The aim is to find the biaxial strain in its plane at which Ge2NCl (single layer) has an electron affinity of 3.87 eV, within 0.01 eV. Each run is an HSE06@PBE calculation in GPAW. Structure relaxation was done separately, with PBE, before these calculations. Only the settings -1, 0, +1 and +2 % are available for runs.

The first run, at +1 %, gives 3.76 eV. This is under the target. A second point is needed to see which way to move, so the next run is at +2 %: 3.73 eV.

The direction was wrong. Going to the other side, at 0 %, gives 3.81 eV. From the last two runs, a linear estimate gives roughly -1.5 %. The closest setting that can be used is -1 %. It yields 3.86 eV. That meets the target of 3.87 eV. Search complete.